For Al2Os (I4/mmm), the biaxial strain in the (001) plane is varied until the minimum optical phonon frequency comes to 238.14 cm⁻¹ within 1.00 cm⁻¹, with each run calculated by PBE in CP2K. The available settings are -1.6, -0.8, 0, +0.8 and +1.6 %, and runs at settings in between are not possible.

A first run at 0 % comes out at 246.83 cm⁻¹.

As the value is above the target and the direction is not yet known, a run at +1.6 % follows. The result is 230.10 cm⁻¹.

A straight line through the last two runs reaches the target at about +0.83 %. The nearest available setting is +0.8 %, which gives 238.58 cm⁻¹.

Being within the tolerance, this result concludes the search.